### Finding the biaxial strain in the (001) plane that gives Zn5Pt3 (Pmm2) a chosen density

The task is to find the biaxial strain in the (001) plane at which the density of Zn5Pt3 (Pmm2) reaches 12.68 g/cm³, within 0.01 g/cm³. Calculations with PBE in VASP 6.6.1 answer it. Settings are fixed in advance. They are -0.75, 0, +0.75 and +1.5 %, and runs are possible at these only.

The search starts at 0 %. The result is 12.77 g/cm³. So far the result is too high. Since stretching a crystal usually lowers its density, the search moves to +0.75 %. That run gives 12.67 g/cm³. The target is met. The search ends here, after two runs. By interpolation, the setting for exactly 12.68 g/cm³ is about +0.675 %.